### Pressure as a control on the lattice parameter c of ZrTi2TaSi4 (Pmm2)

The task was to find the pressure that brought the lattice parameter c of ZrTi2TaSi4 (Pmm2) to 4.634 Å, within 0.010 Å. Calculations were done with PET-OMat-S in UPET. Only the settings 0, 3, 6, 9 and 12 GPa were accessible to the calculations.

We started at 0 GPa, which gave 4.654 Å. The result so far was too high. It is known that pressure usually shortens the lattice parameters, so 6 GPa was chosen next and gave 4.545 Å. The results at 0 GPa and 6 GPa bracketed the target. A run at 3 GPa, between the two, gave 4.598 Å. The target of 4.634 Å fell between the results of two adjacent settings, 0 GPa and 3 GPa. Neither was within the tolerance, so the search found no setting. The closest result, 4.654 Å, came from 0 GPa. A linear estimate placed the target near 1.1 GPa.